The question was at which biaxial strain in the (001) plane the maximum instantaneous d-shell moment of Ga2NiS4 (C2/m) would reach 1.375 μB, within 0.005 μB, and we answered it with PBEsol+DMFT calculations in w2dynamics 1.1.5 on the bands of Quantum ESPRESSO 7.5. All the crystal structures had been relaxed beforehand with rev-vdW-DF2, and those were the structures the calculations used. DMFT describes the paramagnet at 600 K. Only the settings -4.5, -3, -1.5 and 0 % are admissible for the calculations.

To begin with we ran at 0 %, and the result was 1.401 μB. That first run, at the outermost setting, gave a value that was too high. Nothing lay past it, so we went the other way to -3 %, and the result was 1.344 μB. The linear estimate from the last two runs put the target at about -1.4 %, so we went to -1.5 %, the nearest available setting. That gave 1.376 μB. That was within the tolerance, so we stopped there.